We sought the pressure at which the band gap of GaSb (zinc blende) reaches 0.43 eV, within 0.01 eV, using LDA calculations in ABINIT 10.8.3. Runs are available at 1, 2, 3 and 4 GPa and at no other settings.

A calculation at 4 GPa gives a value of 0.50 eV. Since the first run was made at an extreme setting and the value obtained was too high, the remaining settings all lie on one side. Of these, 2 GPa is the next, and it gives 0.32 eV. A straight line through the last two runs reaches the target at about 3.2 GPa. The nearest available setting is 3 GPa, which gives 0.43 eV. With the target of 0.43 eV now matched within the tolerance, the search ends after three runs.

The table below lists all the calculations described above in the order in which they were carried out.

\begin{tabular}{lr}
\hline
pressure (GPa) & band gap (eV) \\
\hline
4 & 0.50 \\
2 & 0.32 \\
3 & 0.43 \\
\hline
\end{tabular}